The aim is to find which of 9 crystals of space group R-3m that contain oxygen has a maximum atomic spin moment of 1.665 μB, within 0.060 μB, calculating one candidate at a time with PBEsol in CP2K.

Earlier calculations already provide mean nearest-neighbour distance for all candidates, summarised in this table.

| candidate | mean nearest-neighbour distance (Å) |
|---|---|
| MgNi4O8 | 1.9055 |
| LiCrO2 | 2.0278 |
| HfVO4 | 2.0642 |
| CrAuO2 | 2.0076 |
| NaCrO2 | 2.0954 |
| Mn3BiO8 | 1.9323 |
| CrAgO2 | 2.0115 |
| MgCr4O8 | 1.9524 |
| Mn2SeO | 2.3388 |

In earlier results for crystals of space group R-3m that contain oxygen, mean nearest-neighbour distance and maximum atomic spin moment mostly rise together: a larger mean nearest-neighbour distance goes with a larger maximum atomic spin moment. This guides the choice.

The first candidate is CrAgO2, with a maximum atomic spin moment of 3.044 μB. Since the result is too high, MgNi4O8 is chosen next for its smaller mean nearest-neighbour distance of 1.9055 Å, and it gives 1.541 μB. Next, Mn3BiO8 is chosen, since its mean nearest-neighbour distance of 1.9323 Å lies nearest to the 1.9142 Å given by a straight line through the last two results. It gives 2.746 μB. Closest so far is MgNi4O8, at 1.541 μB. Based on the results and the search rule, the wanted mean nearest-neighbour distance lies between 1.9055 Å and 1.9323 Å, but none of the candidates still untried falls there. The search is therefore closed without a match.